Calculations with PBE+D3(BJ) in CP2K are used to find the share of Al replaced by Ga at which the volume per atom of AlBAsN (P-6m2) equals 14.94 Å³ to within 0.04 Å³. Runs can only be made at the following settings: 0, 25, 50, 75 and 100 %.

A first run at 100 % gives a value of 15.81 Å³. Setting 75 % was chosen next. The first run, at the end of the available range, had given a value above the target, which leaves only settings on one side. The run with 75 % gives 15.58 Å³.

By a linear estimate the target lies at about 5 %. The nearest setting, 0 %, is run next and gives 14.92 Å³. That meets the target of 14.94 Å³ within the set tolerance, so no further runs are needed.